Which biaxial strain in the (0001) plane gives TaW3SeS7 (P3m1) a density of 7.96 g/cm³? A deviation of up to 0.04 g/cm³ is accepted. The density is calculated with GFN1-xTB in tblite. Runs are possible only at -3, -1.5, 0, +1.5 and +3 %.

The first run, at +1.5 %, gives 8.13 g/cm³.

Current value: too high. Because stretching a crystal usually lowers its density, we move to +3 %. Result: 7.94 g/cm³.

Close enough to the target of 7.96 g/cm³. The search ends after two runs.